**Search for the biaxial strain in the (110) plane at which Ta5Si3 (I4/mcm) reaches a given density**

For Ta5Si3 (I4/mcm), the biaxial strain in the (110) plane is varied until the density comes to 12.860 g/cm³ within 0.020 g/cm³. Runs use GPAW 26.7.0 with r2SCAN. Runs are possible only at -1, -0.5, 0, +0.5 and +1 %.

Run 1 at 0 %: 12.947 g/cm³. The current value is too high. Since stretching a crystal usually lowers its density, the next run uses +1 %, which gives 12.779 g/cm³.

Drawing a straight line through the last two runs puts the target at about +0.52 %. The run at +0.5 %, nearest to it, gives 12.863 g/cm³. The result lies within the tolerance of the target, and the search stops after three runs.